The pressure is sought at which Ga3InSe3S (P3m1) has a lattice parameter c of 15.4288 Å, within 0.0400 Å, using calculations with PBE+D3(BJ) in GPAW. Calculations are available only at 0, 1, 2, 3 and 4 GPa.

At 0 GPa, the first run yields 15.9479 Å. Since pressure usually shortens the lattice parameters and the present value is too high, 2 GPa is the natural next setting. It yields 15.4456 Å. This is close enough to the target, and two runs suffice.